Which of 14 crystals of space group I-4 has a band gap of 2.97 eV, within 0.20 eV? To answer this, candidates are calculated one after another using PBEsol in VASP. Each structure had already been relaxed with PBE, and these calculations were performed on the resulting geometries.

The table below lists the known mean atomic mass of each candidate.

```
candidate   mean atomic mass (u)
ZrHfSiGeO8                    42
BaSrRuPbO6                    63
Zr2SiPbO8                     45
Zr2TiSiO8                     32
ZnGa2Te4                     102
BaFeSnTe4                    117
InTlCu2Se4                    95
BaCoSnTe4                    118
SiO2                          20
SrCaW2O8                      52
Zr2HfSiO8                     43
HfGe5N8                       47
Hf5GeN8                       77
Al2AsPO8                      24
```

Previous results show a tendency, within crystals of space group I-4, for a higher mean atomic mass to go with a smaller band gap. This informs the order in which candidates are examined.

Starting with Al2AsPO8 gives a band gap of 4.39 eV. With the value above the target, a candidate with a higher mean atomic mass is needed, and HfGe5N8 (47 u) gives 1.11 eV. A straight line through the two most recent results gives an estimated mean atomic mass of 34 u for the target. Zr2TiSiO8, whose mean atomic mass of 32 u is the nearest available, gives 3.03 eV. This is the crystal that was sought, and the search ends here.